We looked for the strain along [010] under uniaxial stress at which Ba3Ti2SnO9 (Cmm2) has a volume per atom of 13.255 Å³, to within 0.010 Å³, using PBEsol in GPAW. Calculations could be set up at -1.2, 0, +1.2 and +2.4 % and at no other settings.

We started at 0 %, which gave 13.214 Å³. Because stretching a crystal usually gives it more volume and the last result was too low, the next setting followed directly: +2.4 %. Its run gave 13.359 Å³. A straight line through the last two runs reached the target at about +0.7 %. The nearest available setting was +1.2 %, which gave 13.285 Å³. Results for 0 % and +1.2 %, two neighbouring settings, enclosed the target of 13.255 Å³. Both lay outside the tolerance, so the search stopped without a match. Of the two, +1.2 % was closer with 13.285 Å³, and a linear estimate put the target at about +0.7 %.